Searching among crystals that contain tantalum for a crystal with a prescribed transverse speed of sound

The task is to identify, among 14 crystals that contain tantalum, a crystal whose transverse speed of sound equals 1.6 km/s within 0.1 km/s. Calculations are performed with SevenNet-0 in SevenNet for one candidate at a time.

For each candidate, the mean nearest-neighbour distance is already known from previous calculations, as the table shows.

| candidate | mean nearest-neighbour distance (Å) |
|---|---|
| KLi4TaO5 (P-1) | 2.02 |
| ZrHfTa2O8 (Pm) | 2.05 |
| HfTaCrN3 (Imm2) | 2.12 |
| TaNbB2O8 (I-4m2) | 1.58 |
| TiTaW2 (P4/mmm) | 2.78 |
| ZrTiTaNiSi4 (Pm) | 2.41 |
| TiTaCN (P-6m2) | 2.20 |
| TaWMoN3 (R3) | 2.20 |
| Zr2TaWSi4 (Pm) | 2.57 |
| TaNbVN3 (P-6) | 2.09 |
| NaTa2Ag3Sb2O12 (R3) | 2.09 |
| Li2TaNbO6 (R-3) | 2.01 |
| TiTaCo2Rh2Ru2 (Pmmm) | 2.66 |
| Ta2IrRuO8 (Cmmm) | 2.01 |

The choice of candidate follows a trend seen in earlier results for crystals that contain tantalum: where the mean nearest-neighbour distance is larger, the transverse speed of sound is mostly lower. The first candidate is Li2TaNbO6, for which the transverse speed of sound comes out as 3.7 km/s. This is too high, so the next candidate should have a larger mean nearest-neighbour distance. We choose TiTaW2, whose mean nearest-neighbour distance is 2.78 Å, and obtain 1.6 km/s. The crystal therefore matches the target within the tolerance and is the one the search was looking for.